### Which of the crystals that contain zirconium has the wanted band gap

We look for a crystal with a band gap of 1.85 eV within 0.20 eV among 9 crystals that contain zirconium. Each candidate gets its own PBEsol calculation in CP2K. A relaxation with PBE provides the crystal structures used here. The table below lists the known mean atomic mass of each candidate.

| candidate | structure | mean atomic mass (u) |
|---|---|---|
| ZrSiGeO6 | P2 | 31.99 |
| ZrAg3B2 | P6/mmm | 72.74 |
| SrCaZr2O6 | Amm2 | 40.61 |
| ZrHfGe2O8 | I-4 | 45.25 |
| Zr5C2N3 | R-3m | 52.22 |
| ZrHf2TiO8 | P-42m | 52.01 |
| ZrHfO4 | R-3m | 55.62 |
| Zr4CN3 | Pm-3m | 52.37 |
| BaSrZrHfO6 | F-43m | 59.07 |

Earlier results for crystals that contain zirconium show that those with a higher mean atomic mass mostly have a smaller band gap. We use this to guide the choice.

The search begins with ZrSiGeO6 and obtains 4.39 eV.

Too high, so we turn to a higher mean atomic mass and pick ZrHfGe2O8 (45.25 u). The result is 3.81 eV.

That is too high, so we take a crystal with a higher mean atomic mass: BaSrZrHfO6, with 59.07 u. It gives 3.38 eV.

We need a higher mean atomic mass and take ZrAg3B2, with 72.74 u. It returns 0.00 eV.

The results so far and the search rule put the mean atomic mass of the wanted crystal between 59.07 u and 72.74 u. No untried candidate falls in that range, so the search ends without a match. The closest result belongs to BaSrZrHfO6, with 3.38 eV.